Searching crystals that contain nitrogen for a target density

We search 15 crystals that contain nitrogen for a density of 4.78 g/cm³, within 0.20 g/cm³, calculating one candidate at a time with PBEsol in VASP.

For every candidate, the mean atomic mass is known in advance:

| candidate | structure | mean atomic mass (u) |
|---|---|---|
| ScGa3In2N6 | Cm | 47 |
| Si3Pb3N8 | R3 | 58 |
| Zr2Ti3N5 | C2/m | 40 |
| RuMoN2 | P6_3/mmc | 56 |
| Y3Sc2In3N8 | Cm | 51 |
| ZrSi3Ge2N8 | C2 | 31 |
| AlGaIn2N4 | Pc | 48 |
| ZrTa2Nb2N5 | I4/mmm | 71 |
| Ta2Nb3VN6 | P3m1 | 65 |
| Pd2NCl | P-4m2 | 66 |
| AlGa9In2N12 | Cm | 44 |
| HfTi2Nb2C2N3 | Imm2 | 53 |
| GaInAsN | Pmm2 | 68 |
| Ti3VN4 | Pm-3m | 31 |
| Cr4Sn2CN | P-3m1 | 59 |

For crystals that contain nitrogen, previous calculations show a trend: the mean atomic mass and the density mostly rise together. A higher mean atomic mass therefore suggests a higher density.

First comes Cr4Sn2CN, whose density is 7.89 g/cm³. This is too high, so a crystal with a lower mean atomic mass is next: Zr2Ti3N5, with 40 u. It gives 6.32 g/cm³. The result is above the target. We turn to ZrSi3Ge2N8, whose mean atomic mass is lower at 31 u, and obtain 4.68 g/cm³. ZrSi3Ge2N8 reaches 4.68 g/cm³, which meets the target of 4.78 g/cm³. This took three runs in total.